Setting the minimum direct gap of Zn3P2 (P4_2/nmc) through the choice of strain along [110] under uniaxial stress

For Zn3P2 (P4_2/nmc), the strain along [110] under uniaxial stress giving a minimum direct gap of 0.28 eV within 0.01 eV is located with PBE calculations in GPAW. Computations were restricted to -3, -2, -1 and 0 %.

Starting at 0 %, the result is 0.31 eV. The first run used an extreme setting and gave a value above the target, so only settings on one side remain. The next is −1 %, which gives 0.28 eV. This lies within tolerance, so the search stops after two runs.